For AlAu2Sn (P-6m2), I searched for the strain along [0001] under uniaxial stress that gives a volume per atom of 19.967 Å³ within 0.008 Å³, using SCAN in GPAW. Only -2.25, -1.5, -0.75 and 0 % can be run, and nothing in between.

A first run at 0 % yields 20.075 Å³. The last value is too high, and stretching a crystal usually gives it more volume. The next setting is therefore -1.5 %, with a result of 19.970 Å³. This meets the target within the tolerance. Total: two runs.